Which biaxial strain in the (0001) plane gives LaPt5 (P6/mmm) a density of 15.8 g/cm³, within 0.1 g/cm³? We address this with SevenNet-l3i5 calculations in SevenNet. Calculations are available only at -3, -1.5, 0, +1.5 and +3 %.

At +3 %, the first calculation yields 15.6 g/cm³. The result to date is too low. The next step follows from the fact that stretching a crystal usually lowers its density. Setting +1.5 % gives 15.8 g/cm³. The target is met at +1.5 %, with 15.8 g/cm³. The search used two runs in total.